Tuning the volume per atom of AlPt3 (Cu3Au type) by biaxial strain in the (111) plane

At what biaxial strain in the (111) plane does AlPt3 (Cu3Au type) have a volume per atom of 14.971 Å³, within 0.030 Å³? Calculations with PET-MAD-S 1.6 in UPET 0.3.1 answer this. Calculations are available only at the following settings: -2, -1, 0, +1 and +2 %.

Starting at 0 % yields 14.799 Å³. Given that stretching a crystal usually gives it more volume, and that the present result is too low, the search continues with +2 %. The value there is 15.140 Å³. The last two runs, joined by a straight line, point to roughly +1.0 %. +1 % is the closest setting available and yields 14.981 Å³. With that, the result lies within the tolerance, and the search stops after three runs.